We have 10 crystals of three elements and want one whose elastic constant C44 is 61.66 GPa, give or take 4.00 GPa. The elastic constant C44 is calculated with SevenNet-0 in SevenNet, one candidate at a time.

The table below collects the mean nearest-neighbour distance of each candidate, taken from earlier calculations.

```
candidate  structure  mean nearest-neighbour distance (Å)
VIrO3            R3c                                2.020
CdGeSe2       P4/mmm                                2.851
InAuSn        P4/nmm                                2.919
Hf5CN4          R-3m                                2.265
MnAl2Ru       P4/mmm                                2.586
CaRh2O4       spinel                                2.107
Fe2NiPt         R-3m                                2.550
Zn3HgO4         P3m1                                2.029
Al4InN5          R3m                                1.918
AgAu5Sn6       P-3m1                                2.890
```

In earlier results for crystals of three elements, those with a larger mean nearest-neighbour distance have tended to show a lower elastic constant C44, and we use that to choose the next candidate. Starting with CaRh2O4, we get an elastic constant C44 of 45.01 GPa. Since we fell short, the next candidate is Al4InN5, whose mean nearest-neighbour distance is smaller at 1.918 Å. It comes out at 72.53 GPa. A linear estimate from the last two results points to a mean nearest-neighbour distance near 1.993 Å. The nearest remaining candidate is VIrO3 (2.020 Å), which gives 62.77 GPa. With that, we have found the crystal we wanted, and no further candidates need checking.